The goal is an effective hole mass of 0.67 mₑ, within 0.01 mₑ. There are 11 crystals that contain sulfur to choose from, and each is calculated with SCAN in VASP only when needed. Before these calculations, the structures had been relaxed with another method, r2SCAN+D3(BJ). Before starting, look at the band gap of the candidates, which earlier calculations provide:

```
candidate          band gap (eV)
GeSnSe3S (Pm)                0.3
Ga2In2Se3S (P3m1)            1.0
Sn3Se4S2 (P3m1)              0.9
GeS2 (Ibam)                  2.2
W2Se3S (C2/m)                1.1
WMo3S8 (Pmm2)                1.0
W2MoS6 (Cm)                  1.1
HfPt2S6 (P-31m)              1.3
WS2 (R3m)                    1.2
H3C3S (P2_1/c)               1.6
MoSeS (P6_3mc)               0.9
```

Among crystals that contain sulfur, earlier results show that a larger band gap mostly goes with a larger effective hole mass. We use this to choose the next candidate.

First, GeSnSe3S is calculated, giving 0.55 mₑ. Since the result is too low, we pick a crystal with a larger band gap, namely Sn3Se4S2 (0.9 eV), and get 0.63 mₑ. The last two results, joined by a straight line, point to a band gap of about 1.2 eV. Of those left, WS2 with 1.2 eV is nearest. It yields 0.66 mₑ. That is within the tolerance, so this crystal is the answer, found after three runs.